We now ask which of 12 crystals that contain bismuth has a bulk modulus of 134 GPa, within 5 GPa. The bulk modulus is calculated with SevenNet-l3i5 in SevenNet, one candidate at a time. From earlier calculations, the mean nearest-neighbour distance of each candidate is already known. The values are listed below.

```
candidate            mean nearest-neighbour distance (Å)
Fe2RuBiO6 (R3)                                      2.05
TiAlBi2O6 (P4/mmm)                                  2.07
MgBi2O6 (P4_2/mnm)                                  2.11
Ag3Bi2SbTe6 (P-3m1)                                 3.06
NaNb2BiO6 (Fm-3m)                                   2.20
Al2RuBiO6 (R3)                                      1.95
FeRu2Bi (Heusler)                                   2.75
MnCoBiSb3 (Pm)                                      2.60
Bi2SbAs3 (Cm)                                       2.71
CsBiF4 (R-3m)                                       2.45
V4Fe4Bi3As (P-43m)                                  2.49
Ca3TiBi2C (P-6m2)                                   2.76
```

To choose among the candidates, we use a trend seen in earlier results for crystals that contain bismuth: those with a larger mean nearest-neighbour distance mostly show a lower bulk modulus. The calculation for MgBi2O6 comes first and gives 113 GPa. The result is below the target. We therefore choose a candidate with a smaller mean nearest-neighbour distance, namely Al2RuBiO6 at 1.95 Å, and obtain 163 GPa. A linear estimate gives a mean nearest-neighbour distance of about 2.04 Å. Among the remaining candidates, Fe2RuBiO6 comes closest at 2.05 Å. It gives 137 GPa. The result lies within the tolerance, which makes this the crystal sought. No further candidates need to be checked.